The question considered here is the pressure at which H3C8N2O2 (P2_1) attains a volume per atom of 9.71 Å³, with a tolerance of 0.09 Å³. Calculations with r2SCAN+D3(BJ), carried out in the unnamed code, are used to answer it. Calculations are available only at 0, 1.5, 3, 4.5 and 6 GPa.

The search begins at 0 GPa, where the result is 10.54 Å³. Pressure lowers the volume per atom, as is known. As the value so far is too high, the search continues with 3 GPa, which produces 9.28 Å³.

The last two results, joined by a straight line, point to about 2.0 GPa. The nearest available setting is used, at 1.5 GPa, and gives 9.75 Å³. The value is thus close enough to the target of 9.71 Å³, and the search concludes.

The table below summarises every run described above, in the sequence in which it was performed.

| pressure (GPa) | volume per atom (Å³) |
|---|---|
| 0 | 10.54 |
| 3 | 9.28 |
| 1.5 | 9.75 |